Here 13 crystals that contain rhodium are checked one at a time for a density of 7.4 g/cm³, to within 0.2 g/cm³, using WC in GPAW.

Already known for all candidates is the mean atomic mass, listed below.

```
candidate     structure  mean atomic mass (u)
NbRhPb     half-Heusler                134.34
LaRhPb3            I4mm                172.68
NbRh3        Cu3Au type                100.41
NbRhSn     half-Heusler                104.84
RhPbAsP            P3m1                104.00
LiAl2Rh         Heusler                 40.95
LiIn2Rh         Heusler                 84.87
NbRhSi     half-Heusler                 74.63
LaRhGe3            I4mm                 91.94
FeRh          CsCl type                 79.38
Cd2Rh            P4/mmm                109.24
NbRhGe     half-Heusler                 89.48
Al2Rh            P4/mmm                 52.29
```

For crystals that contain rhodium, the mean atomic mass and the density have mostly risen together in earlier results. So we pick candidates with that in mind.

1. The search opens with NbRhPb, whose density is 11.1 g/cm³.
2. The result is too high. We move to NbRhSi, whose mean atomic mass is lower at 74.63 u, and get 7.4 g/cm³.

This is the one. No further candidates are needed.